Problem: at which strain along [010] under uniaxial stress does the transverse strain of NiPtGe2 (Pmc2_1) reach -0.423 %, within 0.080 %? Calculations with PET-OMat-S in UPET answer this. The set of settings for which results can be obtained is limited to -2.4, -1.2, +1.2 and +2.4 %.

At -2.4 %, the first run yields 0.848 %. With the value too high, the next setting is chosen on the side indicated by physics: a crystal that is stretched in one direction usually shrinks across it. This gives -1.2 %, with the result 0.410 %. The linear estimate from the last two runs is about +1.1 %. The next run is at the nearest setting, +1.2 %, and gives -0.415 %. The tolerance is met, so no further run is needed.

The table below collects every run described so far, in the sequence in which they were performed.

```json
[
  {"strain (%)": -2.4, "transverse strain (%)": 0.848},
  {"strain (%)": -1.2, "transverse strain (%)": 0.410},
  {"strain (%)": 1.2, "transverse strain (%)": -0.415}
]
```